Among 14 films with (100) faces, we look for one with an ionisation energy of 7.636 eV, within 0.100 eV. The ionisation energy is calculated with PBE using GPAW 26.7.0, for one candidate after another.

The following table shows the mean nearest-neighbour distance of the candidates, as found in earlier calculations.

| candidate | crystal structure | film | mean nearest-neighbour distance (Å) |
|---|---|---|---|
| GeSnO4(100) | P-42_1m | 9.3 Å | 1.9181 |
| MgZn2SeS2(100) | I-4m2 | 6.0 Å | 2.3606 |
| SrCa2MgPb2(100) | Pmn2_1 | 7.6 Å | 3.0918 |
| BaClF(100) | P4/nmm | 8.9 Å | 2.7739 |
| HfO2(100) | P4_2/nmc | 5.4 Å | 2.0836 |
| GeTe(100) | Pnma | 18.0 Å | 2.7887 |
| GeO2(100) | rutile | 6.7 Å | 1.8717 |
| Sc2GeTe4(100) | I-4m2 | 8.9 Å | 2.8122 |
| ZrGeO4(100) | I-4m2 | 7.7 Å | 1.8814 |
| Ga3In2As5(100) | Imm2 | 8.4 Å | 2.5198 |
| Cs2CdCl4(100) | I4/mmm | 10.8 Å | 2.8714 |
| TiSiO4(100) | Cmmm | 12.6 Å | 1.7936 |
| ZnGeN2(100) | Pna2_1 | 8.3 Å | 1.8602 |
| Al2GaAs3(100) | I-4m2 | 8.1 Å | 2.4660 |

Since earlier results for films with (100) faces show that a larger mean nearest-neighbour distance mostly goes with a lower ionisation energy, we can use the mean nearest-neighbour distance to guide the choice. We begin with Ga3In2As5(100). Its ionisation energy comes out as 4.940 eV. That is too low, so the next candidate should have a smaller mean nearest-neighbour distance: TiSiO4(100), at 1.7936 Å. It gives 7.585 eV. That is close enough to 7.636 eV, and the search ends with this crystal.